To find out at which biaxial strain in the (100) plane the minimum direct gap of Ba2ZrSnO6 (P4/mmm) equals 2.27 eV to within 0.04 eV, a series of PBEsol calculations was run in VASP 6.6.1. Only the settings -1.5, 0, +1.5 and +3 % were available for the runs.

At 0 %, the first calculation gives 2.55 eV. The result is above the target, but with only one run it is not clear in which direction to change the setting, so I ran a second calculation at +3 %, giving 1.99 eV. A linear estimate from the last two runs puts the target near +1.5 %, so I chose the nearest available setting, +1.5 %, where the result is 2.26 eV. As this falls within the allowed deviation from 2.27 eV, the search stopped here, having taken three runs in total.